I search 15 crystals that contain copper for a mean nearest-neighbour distance of 2.3499 Å, within 0.0200 Å, calculating each candidate in turn with AM05 in VASP 6.6.1. The candidates and their known mean atomic mass are as follows.

```
candidate   structure  mean atomic mass (u)
AlCuO2           P3m1                 30.63
LiGaNi3Cu3       Amm2                 55.42
ZnCu2SiTe4      I-42m                 91.37
Cu2Sb          P4/nmm                 82.95
In2Ni3Cu        P-6m2                 78.21
Ni3Cu            Pmmm                 59.91
BeCu3S4         P-43m                 40.99
CuRu        CsCl type                 82.31
AlCuRu2         I-4m2                 73.17
In7CuAu4        P-43m                137.93
NiCu        CsCl type                 61.12
CuAg        CsCl type                 85.71
VCu3Se4         P-43m                 69.68
InCuGeSe4         I-4                 80.98
AlCu          WC type                 45.26
```

I choose the next candidate using a trend seen earlier for crystals that contain copper: where the mean atomic mass is higher, the mean nearest-neighbour distance is mostly larger as well. The first candidate is InCuGeSe4, with a mean nearest-neighbour distance of 2.4249 Å. Too high, so I move to a lower mean atomic mass and pick VCu3Se4 (69.68 u). The result is 2.3582 Å. With this crystal the search is complete after two runs.